For Ge3Sn (P-4m2), the question is at which strain along [110] under uniaxial stress the mean nearest-neighbour distance reaches 2.4991 Å, within 0.0006 Å. Calculations with LDA in GPAW 26.7.0 answer it one run at a time. It helps to keep in mind that the calculations cover just -1, 0, +1 and +2 %, and nothing beyond these settings.

A first calculation at 0 % yields 2.5029 Å. The value so far is too high. Since stretching a crystal usually moves its atoms apart, the next setting to try is -1 %, on the side this points to. It gives 2.4995 Å. This is close enough to the target of 2.4991 Å, so the search stops after two runs.